**Adjustment of strain along [0001] under uniaxial stress to reach the required minimum optical phonon frequency of LiFeN (P6_3mc)**

The task is to determine the strain along [0001] under uniaxial stress that brings the minimum optical phonon frequency of LiFeN (P6_3mc) to 61.92 cm⁻¹ within 0.40 cm⁻¹. All runs use PBEsol in VASP. Runs are available only at the following settings: -1.5, -0.75, 0, +0.75 and +1.5 %.

At +0.75 %, the first result is 59.70 cm⁻¹. With the value too low and no direction yet known, the next setting is +1.5 %. Result: 57.24 cm⁻¹.

The last two runs, joined by a straight line, give an estimate of about +0.07 %. The next run is at 0 %, the nearest setting available, and gives 62.02 cm⁻¹. This is within tolerance of the target, and the search ends.

The table below lists every run described above, in order of execution.

| strain (%) | min. optical phonon at Γ (cm⁻¹) |
|---|---|
| 0.75 | 59.70 |
| 1.5 | 57.24 |
| 0 | 62.02 |